Using MACE-MPA-0 in MACE 0.3.16, we calculate the volume per atom of 15 crystals of space group P-6m2 that contain ruthenium one by one until one reaches 12.1 Å³, within 0.1 Å³. Each candidate's mean atomic mass is known from the start and appears in the following table.

| candidate | mean atomic mass (u) |
|---|---|
| PtRu9 | 110.47 |
| Co2CuRu | 70.62 |
| AlRu5 | 88.72 |
| AlRu7 | 91.81 |
| RuMoCN | 55.76 |
| CoRu2W | 111.23 |
| NbRu6Mo | 99.41 |
| Ru2GeO | 72.69 |
| NiPd2RuGe2 | 86.31 |
| Co6RuW | 79.81 |
| Al5CuRu4 | 60.27 |
| IrRu3 | 123.86 |
| NiPtRu6 | 107.52 |
| Cu3Ru | 72.93 |
| IrRu5 | 116.26 |

For crystals of space group P-6m2 that contain ruthenium, previous results suggest a simple guide: where the mean atomic mass is higher, the volume per atom is mostly larger as well. The candidates are picked with this in mind.

First calculated is IrRu3, and the result is 14.0 Å³. Since the result lies above the target, we turn to a crystal with a lower mean atomic mass. This is AlRu7, at 91.81 u, and it gives 13.9 Å³. That is too high, so the next candidate has a lower mean atomic mass: RuMoCN, with 55.76 u. It gives 10.0 Å³. A straight line through the last two results puts the target at a mean atomic mass of about 75.17 u. Of the candidates left, Cu3Ru comes nearest (72.93 u), and it gives 12.6 Å³. Joining the last two results by a straight line, the target falls at a mean atomic mass of roughly 69.63 u. Among those left, Co2CuRu with 70.62 u is nearest, and its result is 12.1 Å³. This crystal is the one that was looked for, so the search ends here.